Using r2SCAN+D3(BJ) in the unnamed plane-wave code, the maximum gap near the Fermi level is calculated for one candidate after another, in order to find which of 10 point defects in crystals that contain aluminium reaches 3.6 eV within 0.1 eV.

The table below lists the distance to the site's neighbours of each candidate, as obtained in earlier calculations.

| candidate | crystal structure | defect | mean distance to neighbours (Å) |
|---|---|---|---|
| Al3B2AsP4 | R3m | O-doped, cell of 40 atoms | 2.26 |
| AlGaO3 | R-3 | 7.14% Zn | 2.02 |
| AlS | P6_3mc | I-doped, cell of 48 atoms | 2.76 |
| AlGa3O6 | R3 | Sn-doped, cell of 40 atoms | 2.13 |
| Y3Al2GaIn2N8 | Cm | Zr-doped, cell of 32 atoms | 2.25 |
| Al8Se5S3 | P3m1 | Cd-doped, cell of 48 atoms | 2.61 |
| NaAlO2 | R-3m | Ge-doped, cell of 64 atoms | 2.05 |
| AlCuSe2 | I-42d | S-doped, cell of 32 atoms | 2.28 |
| AlInO3 | P6_3/mmc | Ge-doped, cell of 30 atoms | 1.92 |
| Al2GaTe3 | C2/m | Si-doped, cell of 36 atoms | 2.56 |

The choice is guided by earlier results for point defects in crystals that contain aluminium: where the distance to the site's neighbours is larger, the maximum gap near the Fermi level mostly takes a smaller value.

1. Starting with AlGaO3 with 7.14% Zn, the calculated maximum gap near the Fermi level is 4.5 eV.
2. Since the value is too high, a candidate with a larger distance to the site's neighbours is chosen, namely Zr-doped Y3Al2GaIn2N8 (2.25 Å). The calculation gives 1.4 eV.
3. Since the value is too low, a candidate with a smaller distance to the site's neighbours is chosen, namely Ge-doped NaAlO2 (2.05 Å). The calculation gives 4.5 eV.
4. The last two results suggest, by a linear estimate, a distance to the site's neighbours of about 2.11 Å. Sn-doped AlGa3O6 is closest among those left, at 2.13 Å. It yields 3.6 eV.

This crystal therefore satisfies the condition, and the search ends after four runs.